This section searches 9 crystals that contain tungsten for a density of 11.966 g/cm³, with a tolerance of 0.300 g/cm³. The density of each candidate is computed in turn with UPET 0.3.1 at the PET-OMat-S level. For all candidates the mean atomic mass is known in advance. The values are:

| candidate | structure | mean atomic mass (u) |
|---|---|---|
| NiRuWMo | Pmm2 | 109.9 |
| WMoSi2Ge2 | Amm2 | 80.2 |
| Ta2W3 | C2/m | 182.7 |
| BaWO4 | I4_1/a | 64.2 |
| HfWMo2N2 | P4mm | 97.0 |
| TiCo4W | F-43m | 77.9 |
| HfCo2WO8 | Amm2 | 50.7 |
| NbWCN | I-4m2 | 75.7 |
| HfAl2W3C2 | P3m1 | 101.0 |

For crystals that contain tungsten, earlier results indicate that the density is mostly higher when the mean atomic mass is higher. This rule guided the next choice.

1. The first calculation is for WMoSi2Ge2 and gives 9.195 g/cm³.
2. Since the value is too low, the next candidate should have a higher mean atomic mass. NiRuWMo (109.9 u) is chosen and gives 12.899 g/cm³.
3. A straight line through the last two results puts the target at a mean atomic mass of about 102.4 u. Of the crystals left, HfAl2W3C2 comes nearest, at 101.0 u, and gives 11.860 g/cm³.

With this result the search is complete: this crystal is the one required.